We look for the share of F replaced by Br that brings the transverse speed of sound of RbF (rock salt) to 1.577 km/s within 0.030 km/s, using PET-OMAD-S in UPET. Runs are possible at 0, 25, 75 and 100 %, and at no other setting.

The first run, at 100 %, gives 1.408 km/s. The run at the extreme setting returns a value below the target. This leaves settings on one side only, and the next candidate there is 25 %. It yields 1.807 km/s. Through the last two results, a straight line hits the target near 68 %. At 75 %, the nearest setting we can use, we get 1.569 km/s. With this run the target 1.577 km/s is met within the tolerance. The search is complete after three runs.